## Search for a target maximum atomic spin moment among crystals of space group P-6m2

We search 12 crystals of space group P-6m2 for a maximum atomic spin moment of 1.37 μB, allowing a tolerance of 0.05 μB. Each candidate is treated individually with FLEUR at the LDA level. The geometries used here were obtained from an earlier relaxation with rev-vdW-DF2. The following table gives the density of states near the Fermi level of the candidates, taken from previous calculations.

```
candidate  DOS within 0.2 eV of the Fermi level (states/eV per atom)
ReWSe4                                                          0.63
TaFeTe2S2                                                       1.12
ReWS4                                                           0.62
VMoSe2S2                                                        0.66
VReSe4                                                          0.94
ReSnTe2S2                                                       0.55
VMoP2I2                                                         1.04
FeSbTe2S2                                                       0.68
MoSbF                                                           0.86
FeBPN                                                           0.63
VMoS4                                                           0.54
ReMoSe4                                                         0.62
```

Among crystals of space group P-6m2, previous calculations indicate that a higher density of states near the Fermi level generally accompanies a larger maximum atomic spin moment, and the selection is made accordingly.

Calculation of the maximum atomic spin moment of FeBPN, the first candidate, gives 0.91 μB.

The value lies below the target. The next candidate, MoSbF, has a higher density of states near the Fermi level of 0.86 states/eV per atom and gives 1.39 μB.

With this result, the desired crystal has been found after two runs in total.